Task: tune the shear strain ε_xz until Ru (hcp) has a shortest interatomic distance of 2.597 Å, within 0.002 Å. All runs are LDA in the unnamed plane-wave code. The available settings are limited to 0, +0.29, +0.57, +0.86, +1.14, +1.43, +1.71 and +2 %, and the answer must be sought among these.

The first run, at 0 %, gives 2.617 Å. Since the first run already used an extreme setting and its value was too high, the search can only move one way. +0.29 % is next and gives 2.610 Å.

A straight line through the last two runs hits the target at about +0.83 %. The nearest available setting is +0.86 %, which gives 2.598 Å. That is within the tolerance, so the search stops here after three runs.

For the record, every run described so far is listed below in the order it was done.

| strain (%) | shortest distance (Å) |
|---|---|
| 0 | 2.617 |
| 0.29 | 2.610 |
| 0.86 | 2.598 |